At which biaxial strain in the (111) plane does the density of AlN (rock salt) reach 4.045 g/cm³, within 0.010 g/cm³? Calculations with PBE+D2 in Quantum ESPRESSO answer this. Calculations are available only at the following settings: -1.6, -0.8, 0, +0.8 and +1.6 %.

Starting at −0.8 %, we find 4.169 g/cm³.

The value so far is too high. Since stretching a crystal usually lowers its density, the next setting lies on the side that corrects this, and it is +0.8 %. It gives 4.047 g/cm³. That is within the tolerance, and the search stops here.